# A target surface energy in films that contain selenium

Out of 12 films that contain selenium, we want the one with a surface energy of 0.16 J/m², give or take 0.01 J/m². Each candidate gets its own PET-OMat-S run in UPET 0.3.1.

Earlier calculations gave the mean nearest-neighbour distance for every candidate. The table lists them.

\begin{tabular}{lrrr}
\hline
candidate & crystal structure & film & mean nearest-neighbour distance (Å) \\
\hline
Pb5Se4S(110) & I4/mmm & 9.1 Å & 2.9925 \\
SnPbSe2(11-20) & R-3m & 4.3 Å & 2.7922 \\
MgZn4Te4Se(100) & Imm2 & 6.5 Å & 2.6012 \\
Al2CuAsSe2(100) & I-4m2 & 3.9 Å & 2.3851 \\
NiCuSe2S2(110) & P2/m & 11.6 Å & 2.2828 \\
ZnSe(110) & zinc blende & 16.2 Å & 2.4537 \\
NiTeSe(11-20) & P3m1 & 3.7 Å & 2.3654 \\
MgPbSe2(11-20) & R-3m & 4.1 Å & 2.6472 \\
ZrSeS(110) & Imma & 5.3 Å & 2.4814 \\
CoNiSe4(110) & P2/m & 5.8 Å & 2.3549 \\
BeSe(110) & zinc blende & 9.2 Å & 2.1966 \\
AlAgTeSe(010) & Cc & 8.8 Å & 2.5319 \\
\hline
\end{tabular}

Earlier results for films that contain selenium show a pattern. Those with a larger mean nearest-neighbour distance mostly have a lower surface energy. We use that to pick the next candidate.

The first run is AlAgTeSe(010), and it gives 0.26 J/m². That's above the target. We go for a larger mean nearest-neighbour distance: SnPbSe2(11-20), with 2.7922 Å. Result: 0.15 J/m². That matches 0.16 J/m². This is the one. It took two runs.